# On the strain along [001] under uniaxial stress required for a prescribed uniaxial stress of ZrPt3Se8 (C2/m)

Using VASP 6.6.1 at the PBE+D3(BJ) level, we search for the strain along [001] under uniaxial stress at which the uniaxial stress of ZrPt3Se8 (C2/m) equals −2.4 GPa within 0.2 GPa. The available runs are restricted to settings of -3, -1.5, +1.5 and +3 %.

A first calculation is made at −1.5 %, giving −1.2 GPa.

The current value is too high. As more stretching needs more tensile stress, the appropriate next setting is −3 %, for which the calculation returned −2.3 GPa. This value lies within the tolerance, and the search therefore ends after two runs.